Which of 12 crystals that contain aluminium has a density of 4.5 g/cm³, within 0.2 g/cm³? Candidates are calculated one after another with PET-OMat-S in UPET.

For each candidate, the known mean atomic mass is given in the following table.

```
candidate   structure  mean atomic mass (u)
AlCuAg           I4mm                  66.1
Al3NiAgIr        P4mm                  73.3
NbAl3C4          Cmmm                  27.7
Al3Ga3SbP5       P3m1                  47.2
TiAlCoMo         Pmmm                  57.4
TiAl10W          P312                  41.8
AlNi           P6/mmm                  42.8
AlIn3N4            Cm                  53.4
BeAlCo2       Heusler                  38.5
HfAlN2          P-3m1                  58.4
Al2Ni7Ge2       P-6m2                  55.5
HfAl          WC type                 102.7
```

The choice is guided by a trend seen in earlier results for crystals that contain aluminium: the mean atomic mass and the density mostly rise together.

The search starts with AlCuAg, for which 7.5 g/cm³ is obtained. Too high. A lower mean atomic mass is chosen next, that of BeAlCo2 (38.5 u), which yields 6.2 g/cm³. Since the value is too high, NbAl3C4 is calculated next for its lower mean atomic mass of 27.7 u. The result is 4.5 g/cm³. With three runs made in total, this crystal is identified as the one sought.